Finding the pressure at which BN (P6_3/mmc) reaches a given band gap

To find the pressure that gives BN (P6_3/mmc) a band gap of 3.173 eV within 0.030 eV, I ran PBEsol calculations in GPAW. The structures used here were relaxed beforehand with rev-vdW-DF2. The setup allows runs at 0, 1.5, 3 and 6 GPa and at no other settings.

At 0 GPa, the first run gives 3.439 eV. With the first run at the limit of the range giving a value that was too high, every remaining setting lies on one side of it. Next in line was 3 GPa, which gave 3.096 eV. The target lies between the results at 0 GPa and 3 GPa, so the next run is at 1.5 GPa, between them. It gives 3.248 eV. No setting reaches the target of 3.173 eV within the tolerance. The target lies between the results for 1.5 GPa and 3 GPa, which are neighbouring settings, but neither result is close enough. The closest is 1.5 GPa, at 3.248 eV. A straight line between the two results reaches 3.173 eV at about 2.2 GPa.